Searching crystals that contain zirconium for a wanted maximum zone-centre phonon frequency without LO shift

Here we search 12 crystals that contain zirconium for a maximum zone-centre phonon frequency without LO shift of 584.51 cm⁻¹. The tolerance is 20.00 cm⁻¹. We calculate one candidate after the other with PET-OMAD-S in UPET 0.3.1. Here is the mean nearest-neighbour distance of each candidate, as found in earlier calculations.

```
candidate,structure,mean nearest-neighbour distance (Å)
ZrWPBr,Pmm2,2.56
ZrHfN2,P-6m2,2.25
Zr2Nb2MoN5,R3m,2.20
ZrPt3,Cu3Au type,2.82
ZrHfNbN3,Imm2,2.21
Zr2Al3Sn3,P-4m2,2.94
ZrTi3Si2Ge2,Pm,2.54
Zr3Sn3N8,P-6,2.04
ZrTa3Si4C8,I-4m2,1.96
Zr5MoN6,P-6m2,2.23
Zr2HfCN2,Imm2,2.27
ZrW2N3,P-3m1,2.15
```

We can lean on earlier results for crystals that contain zirconium. In those, crystals with a larger mean nearest-neighbour distance mostly had a lower maximum zone-centre phonon frequency without LO shift. The choice follows this trend.

First candidate: ZrW2N3. Its maximum zone-centre phonon frequency without LO shift is 614.64 cm⁻¹.

Too high. The next candidate should have a larger mean nearest-neighbour distance. We choose Zr2Nb2MoN5, whose mean nearest-neighbour distance is 2.20 Å, and get 571.74 cm⁻¹.

The search is over after two runs: this crystal is the one we were looking for.